We search 12 crystals that contain phosphorus for a mean nearest-neighbour distance of 2.412 Å. The tolerance is 0.009 Å. Candidates are calculated one after the other with GFN1-xTB in tblite.

Below, each candidate appears with its known mean atomic mass.

```
candidate          mean atomic mass (u)
Al2Ga2As3P (Cm)                    56.1
In5AsP3N (Imm2)                    75.6
AlGa3SbP3 (Amm2)                   56.4
Al8As3P5 (Pm)                      37.2
Al3InBP5 (Cm)                      36.1
Al2GaAsP2 (P3m1)                   43.4
Al3InP4 (P-43m)                    40.0
GaInP2 (Cm)                        61.6
Al4GaAs4P (I-4)                    50.8
Al7As2P3N2 (Imm2)                  32.8
Al3GaAs2P2 (Fmm2)                  45.3
In5AsP4 (Cm)                       77.3
```

For crystals that contain phosphorus, mean atomic mass and mean nearest-neighbour distance mostly rise together in earlier results. A higher mean atomic mass therefore suggests a larger mean nearest-neighbour distance.

First, Al3InBP5: the mean nearest-neighbour distance is 2.273 Å. Since the value is too low, we try GaInP2. Its mean atomic mass of 61.6 u is higher. The result is 2.447 Å. A straight line gives about 56.5 u for the mean atomic mass. Among the remaining crystals, AlGa3SbP3 (56.4 u) is nearest. The result is 2.422 Å. By a straight line through the last two points, the target lies near a mean atomic mass of 54.3 u. We take Al2Ga2As3P, with 56.1 u, and obtain 2.409 Å. This is the crystal sought. In total, four runs were made.